Using rigid-ion Morse in LAMMPS 22 Jul 2025, the volume per atom is calculated for candidates from 15 crystals of space group C2/m in turn until one lies within 0.100 Å³ of 9.186 Å³. Known values of mean atomic mass for all candidates are listed here.

\begin{tabular}{lr}
\hline
candidate & mean atomic mass (u) \\
\hline
CaZn3O4 & 37.5 \\
Mg3MnO4 & 24.0 \\
Al4GeO8 & 23.7 \\
ZnNi4O5 & 38.0 \\
Mg4NiO5 & 23.6 \\
SiGeO4 & 27.5 \\
Al4SiO8 & 20.3 \\
MgZnGeO4 & 32.3 \\
Mg2GeSn2O8 & 37.4 \\
Si3GeO8 & 23.7 \\
ZrTi3O8 & 30.2 \\
Al4SnO8 & 27.3 \\
SrCa3O4 & 34.0 \\
CaZnO2 & 34.4 \\
Zr2SiGeO8 & 34.3 \\
\hline
\end{tabular}

The choice is guided by earlier results for crystals of space group C2/m: a larger volume per atom is mostly found where the mean atomic mass is higher.

The search starts with Al4GeO8, which gives 9.569 Å³.

The value exceeds the target, so the search moves to a lower mean atomic mass. Mg4NiO5, at 23.6 u, gives 9.459 Å³.

To bring the value down, Al4SiO8 is calculated next, with a lower mean atomic mass of 20.3 u. It yields 9.235 Å³.

The value falls inside the tolerance. This is the crystal the search was for.